This brief records a search for the biaxial strain in the (001) plane that brings the minimum direct gap of Sr2HfTiO6 (Amm2) to 3.179 eV, to within 0.006 eV, using PBE as implemented in CP2K 2026.2. Prior to these calculations, all structures were relaxed using PBEsol. Calculations are available only at the following settings: -2.4, -1.6, -0.8 and 0 %.

A first calculation is made at 0 %, with the result 3.098 eV. An extreme setting was used for the first run, and the resulting value fell short of the target. The remaining settings all lie on one side of it. Of these, -1.6 % came next and gave 3.160 eV. A straight line through the last two runs reaches the target at about -2.09 %. The nearest available setting, -2.4 %, gives 3.189 eV. Between -2.4 % and -1.6 %, two neighbouring settings, the result passes through the target of 3.179 eV. Neither setting, however, gives a value within the tolerance, so the search finds no match. The nearest value is 3.189 eV, obtained with -2.4 %. Interpolating linearly gives an estimate of about -2.12 % for the target.